Runs with PBE in GPAW are used to find the pressure that brings the volume per atom of HfSnO3 (cubic perovskite) to 13.452 Å³, within 0.040 Å³. The choice is limited to 0, 3, 6 and 12 GPa, since runs are possible only there.

The first result, at 0 GPa, is 14.344 Å³. So far the result is too high, and pressure lowers the volume per atom. The search therefore continues with 6 GPa, giving 13.873 Å³.

A straight line through the last two runs reaches the target at about 11.4 GPa. The nearest available setting, 12 GPa, gives 13.472 Å³. The search therefore ends, since the result is within the tolerance.